# Search over pressure for a chosen lattice parameter c of CoCu2AuSn4 (P3m1)

Goal: find the pressure that brings the lattice parameter c of CoCu2AuSn4 (P3m1) to 10.504 Å, give or take 0.009 Å. Method: PBE, code: VASP. Calculations can be done at 0, 1.5, 3 and 4.5 GPa, and at no other setting.

Starting point: 0 GPa, which gives 10.636 Å. Our last value was too high, and since pressure usually shortens the lattice parameters, we know where to look next. The run at 1.5 GPa gives 10.581 Å.

The linear estimate from the two latest results is about 3.6 GPa. At 3 GPa, the nearest available setting, the result is 10.532 Å. Drawing a straight line through the last two points puts the target near 3.9 GPa. So we go to 4.5 GPa, which gives 10.486 Å. Between the neighbouring settings 3 GPa and 4.5 GPa the result passes through 10.504 Å, but neither run lands within the tolerance. The nearest is 4.5 GPa with 10.486 Å. A straight line between the two results puts the crossing at about 3.9 GPa. No setting is found.